**Density of Zn3SiO5 (P4/nmm) as a function of biaxial strain in the (001) plane**

At which biaxial strain in the (001) plane does Zn3SiO5 (P4/nmm) reach a density of 5.330 g/cm³, within 0.005 g/cm³? This is determined by calculations with PET-OMAD-S in UPET. The permitted settings are -1, -0.5, 0, +0.5 and +1 %. No other values can be requested.

The search starts at -1 %, which gives 5.379 g/cm³.

-0.5 % is chosen next. The value so far is too high, and stretching a crystal usually lowers its density. The run with -0.5 % gives 5.353 g/cm³.

Fitting a straight line to the last two results puts the target near -0.06 %. The run at 0 %, the closest available setting, gives 5.327 g/cm³.

The result matches 5.330 g/cm³ within the tolerance. The search ends after three runs.